Which of these 12 crystals that contain nitrogen has an effective hole mass of 0.384 mₑ, within 0.040 mₑ? We find out by running r2SCAN in VASP on one candidate at a time. Earlier calculations already give the band gap of each candidate, so we list them here.

```
candidate,structure,band gap (eV)
ScAl2GaN4,P3m1,3.295
SiC3N4,Pm,1.796
ZnSnN2,Pna2_1,0.544
HfSi4GeN8,Pm,3.367
Y2Sc5InN8,Pm,0.805
Y3Ga4N7,C2/m,2.000
ZnAl2SnN4,Pm,1.239
CaCN2,R-3m,3.992
SiCN2,Pmn2_1,1.988
Hf3Si6Ge3N16,P1,3.448
YScAl2N4,Pmmm,1.234
Ge3Sn3N8,R-3m,0.912
```

If we look at earlier results for crystals that contain nitrogen, a larger band gap mostly comes with a larger effective hole mass. We choose the next candidate with that in mind.

1. The first candidate is SiC3N4, which gives 0.693 mₑ.
2. That is too high, so we pick a crystal with a smaller band gap: YScAl2N4, at 1.234 eV, which gives 0.391 mₑ.

This crystal fits 0.384 mₑ, and the search ends here after two runs.